Crystals of space group R-3m: looking for a given minimum direct gap

Out of 14 crystals of space group R-3m, we want one whose minimum direct gap comes to 1.11 eV, with a tolerance of 0.10 eV. The minimum direct gap is computed with PBE in GPAW, one candidate after another. From earlier calculations we already know the formation energy of every candidate. The values are collected here:

| candidate | formation energy (eV/atom) |
|---|---|
| SrPbCl4 | -1.8705 |
| Mn2PI | -0.1959 |
| HfTiO4 | -3.0342 |
| Cs2IF | -2.0842 |
| GeSnTe2 | -0.1733 |
| KLaO2 | -2.6277 |
| KPd2O3 | -0.7723 |
| Zr3Ge3N8 | -0.5453 |
| CuInS2 | -0.3989 |
| NaYS2 | -1.8902 |
| NaInSe2 | -0.8053 |
| LuTaO4 | -3.0508 |
| Ba2HgB2O6 | -2.2377 |
| KLaTe2 | -1.4949 |

Within crystals of space group R-3m, earlier results link the two properties. Crystals with a higher formation energy mostly have a smaller minimum direct gap, and we pick the next candidate with this in mind.

We start with GeSnTe2, which gives 0.28 eV.

To bring the result up, we choose NaInSe2, whose formation energy of -0.8053 eV/atom is lower. Its result is 1.15 eV.

This is the crystal we were looking for, so the search stops here.